This section searches for the share of Ba replaced by Sr that gives BaClF (P4/nmm) a lattice parameter a of 4.370 Å, within 0.010 Å, using PBE in VASP. The workflow can run calculations only at 0, 25, 50, 75 and 100 %.

The first run, at 75 %, gives 4.243 Å. The value is too low. With only one run we cannot tell the direction, so we try 25 % next and get 4.371 Å. This meets the target within the tolerance, and the search is complete after two runs.